Question: at which thickness of a film with (010) faces does the mean nearest-neighbour distance of InSe (Pnnm) reach 2.7996 Å, within 0.0050 Å? Calculations with PBE in VASP are used to find out. We can set up runs at 5.6, 11.1, 16.7 and 22.2 Å and at no other setting.

Beginning with 11.1 Å, the value comes out at 2.7138 Å. With the value below target, the next run goes to 22.2 Å to see the trend. It gives 2.7005 Å.

That step made things worse, so the search turns round to 5.6 Å. Result: 2.7997 Å. Close enough to 2.7996 Å. Stopped after three runs.